# Locating a wanted Debye temperature among crystals that contain barium

I ask which of 13 crystals that contain barium has a Debye temperature of 171.3 K, within 7.0 K, and calculate the Debye temperature for one candidate at a time with PET-MAD-S 1.6 in UPET. The mean atomic mass of each candidate is already known and is listed below.

| candidate | mean atomic mass (u) |
|---|---|
| BaAgAs (P6_3/mmc) | 107 |
| Ba2ZnH6 (I4/mmm) | 38 |
| BaAl4Si3 (P4/mmm) | 41 |
| BaSrBi (I4/mmm) | 145 |
| BaHfZn2 (P4/mmm) | 112 |
| BaCaSi4 (C222_1) | 48 |
| BaSrIn6 (Fm-3m) | 114 |
| BaBeS4 (P2_1/c) | 46 |
| Ba4AlSn3 (Pmm2) | 117 |
| BaPH (R3m) | 56 |
| BaMoGeO6 (P312) | 45 |
| Ba2Sn2N3F3 (Cm) | 61 |
| BaLiBi (P-6m2) | 118 |

I choose candidates with the help of earlier results for crystals that contain barium: in these, the mean atomic mass and the Debye temperature mostly move in opposite directions, so a higher mean atomic mass points to a lower Debye temperature.

BaMoGeO6 comes first and gives 370.1 K.

The value exceeds the target. Next comes BaLiBi, with a higher mean atomic mass of 118 u, and it gives 186.0 K.

Since the result lies above the target, I choose a candidate with a higher mean atomic mass. It is BaSrBi (145 u), and the result is 169.8 K.

The search is complete after three runs, since this is the crystal sought.